Locating a crystal with a given surface energy among films that contain selenium

We have 10 films that contain selenium and want one with a surface energy of 0.53 J/m², give or take 0.01 J/m². The surface energy is obtained from Stillinger-Weber calculations in LAMMPS, for one candidate after another. Earlier calculations give the following values of mean nearest-neighbour distance for the candidates.

| candidate | crystal structure | film | mean nearest-neighbour distance (Å) |
|---|---|---|---|
| Zn5Te4Se(010) | Cm | 8.5 Å | 2.57 |
| Cd5TeSe2S2(100) | Imm2 | 8.6 Å | 2.58 |
| Cd2Hg3Te3Se2(010) | Cm | 9.2 Å | 2.68 |
| Zn4Te2SeS(010) | Cm | 10.4 Å | 2.46 |
| Cd3TeSeS(010) | Cm | 8.7 Å | 2.60 |
| ZnCd2SeS2(010) | Imm2 | 6.1 Å | 2.44 |
| Zn3Te2Se(11-20) | P3m1 | 8.4 Å | 2.55 |
| Cd5HgTe3Se3(010) | Cm | 6.7 Å | 2.67 |
| Zn6Se5S(010) | Cm | 6.0 Å | 2.42 |
| Cd2SeS(11-20) | R3m | 8.6 Å | 2.55 |

For films that contain selenium, previous results suggest that the surface energy is mostly lower where the mean nearest-neighbour distance is larger. The choice is guided by this.

Our first choice is Zn6Se5S(010). Its surface energy is 0.96 J/m². The result lies above the target. We therefore move to Cd2Hg3Te3Se2(010), with a larger mean nearest-neighbour distance of 2.68 Å, and obtain 0.53 J/m². This is the crystal we were looking for, and the search ends here.